I search 11 films with (110) faces that contain gold for a work function of 3.372 eV ± 0.060 eV, calculating one candidate after another with PBE in VASP. The table below lists the mean nearest-neighbour distance of every candidate, taken from earlier calculations.

| candidate | crystal structure | film | mean nearest-neighbour distance (Å) |
|---|---|---|---|
| Ti2Cu5Au3(110) | – | 10 Å, Ti at the surface | 2.67 |
| MgAu(110) | CsCl type | 14.0 Å | 2.84 |
| CuAu(110) | P4/mmm | 4.0 Å | 2.64 |
| Ga2Cu5Au3(110) | – | 10 Å, Ga at the surface | 2.69 |
| LuAu(110) | CsCl type | 10.0 Å | 2.97 |
| InAuSn(110) | I4mm | 7.0 Å | 2.90 |
| Mn2NiAu(110) | P4/mmm | 8.3 Å | 2.55 |
| YAu(110) | CsCl type | 10.2 Å | 3.00 |
| LuAuSn(110) | half-Heusler | 11.8 Å | 2.86 |
| Ni2AuIr(110) | Pmmm | 8.7 Å | 2.55 |
| Fe2CoAu(110) | Pmmm | 4.3 Å | 2.43 |

Earlier results for films with (110) faces that contain gold show that those with a larger mean nearest-neighbour distance mostly have a smaller work function. I use this to guide the choice.

First, Ni2AuIr(110): 5.216 eV. Too high. I pick YAu(110), with a larger mean nearest-neighbour distance of 3.00 Å, and get 3.330 eV. It matches the target of 3.372 eV, and I stop after two runs.